Exercise: finding a wanted transverse speed of sound among crystals of space group I-4

The task is to find, among 13 crystals of space group I-4, a crystal with a transverse speed of sound of 1.67 km/s, within 0.08 km/s. The transverse speed of sound is computed for one candidate after another, using MACE-MPA-0 in MACE.

Each candidate's mean atomic mass is given below. These values are known before the search begins.

| candidate | mean atomic mass (u) |
|---|---|
| MgHgGe2As4 | 83.7 |
| YNbGe2O8 | 37.9 |
| GaPO4 | 27.4 |
| BaSrHfTiO6 | 54.7 |
| InB4Sb4P | 67.6 |
| TaNbAl2O8 | 38.0 |
| NaGa2AgSe4 | 73.3 |
| Sc2AlGaN4 | 30.3 |
| Mg4SiGeO8 | 23.3 |
| MgHgPb2As4 | 117.4 |
| MgHgSn2As4 | 95.3 |
| BaSrAu4O8 | 81.5 |
| AlGaAg2S4 | 55.1 |

For crystals of space group I-4, earlier results link the mean atomic mass to the transverse speed of sound. A higher mean atomic mass mostly comes with a lower transverse speed of sound. The search follows this trend.

A first calculation for BaSrHfTiO6 yields a transverse speed of sound of 3.75 km/s.

The last result lies above the target. We pick MgHgPb2As4, since its mean atomic mass of 117.4 u is higher. Its result is 1.20 km/s.

A linear estimate from the last two results suggests a mean atomic mass of about 105.8 u. Among those left, MgHgSn2As4 is nearest, at 95.3 u. Its result is 1.55 km/s.

From the last two points, a straight line predicts a mean atomic mass of roughly 87.7 u. The nearest remaining crystal is MgHgGe2As4, with 83.7 u. It yields 1.81 km/s.

Consider the range that the search rule and the earlier results allow. The wanted mean atomic mass lies between 83.7 u and 95.3 u. We check the untried candidates against this range. None of them falls inside it. The best result remains 1.55 km/s, obtained for MgHgSn2As4.